# Selecting a crystal from films that contain chromium by its maximum atomic spin moment

Using PBE in VASP, I calculate the maximum atomic spin moment of 13 films that contain chromium one at a time until one reaches 1.760 μB within 0.090 μB.

The mean nearest-neighbour distance of each candidate is known from earlier calculations and is listed below.

```
candidate           crystal structure                     film  mean nearest-neighbour distance (Å)
CrMoO4(100)                      Cmmm                    9.7 Å                                1.892
Hf2CrN3(10-10)                  P-3m1                    8.2 Å                                2.053
CrMoSiGe(001)                    P2_1                    9.7 Å                                2.446
Cr2SbAs(11-20)                  P-6m2                    7.6 Å                                2.539
MnCrSe2(10-10)                  P-3m1                    9.9 Å                                2.609
CrFeCoSi(110)                   F-43m                    4.0 Å                                2.360
NbCrP(001)                       Pnma                    3.7 Å                                2.404
Cr3Ge3Te4S2(10-10)                  –   11 Å, S at the surface                                2.609
Cr3Sb2P(10-10)                      –   10 Å, P at the surface                                2.616
MnCrTe2(11-20)                  P-3m1                    6.3 Å                                2.714
CrN(11-20)                    WC type                    8.0 Å                                1.965
VCrO4(110)                     I4_1md                    9.1 Å                                1.802
Cr3GeSb2(10-10)                     –  10 Å, Ge at the surface                                2.623
```

In earlier results for films that contain chromium, the maximum atomic spin moment was mostly larger when the mean nearest-neighbour distance was larger. This guides the search. I start with Cr3GeSb2(10-10), which gives 2.835 μB. Above the target. A crystal with a smaller mean nearest-neighbour distance comes next, CrFeCoSi(110) with 2.360 Å, giving 2.351 μB. From the last two results, a linear estimate puts the target at a mean nearest-neighbour distance of about 2.039 Å. Among the remaining crystals, Hf2CrN3(10-10) is closest with 2.053 Å. It gives 2.126 μB. That is too high, so I take a crystal with a smaller mean nearest-neighbour distance next: CrN(11-20), whose mean nearest-neighbour distance is 1.965 Å. It gives 1.731 μB. With this crystal the search is complete after four runs.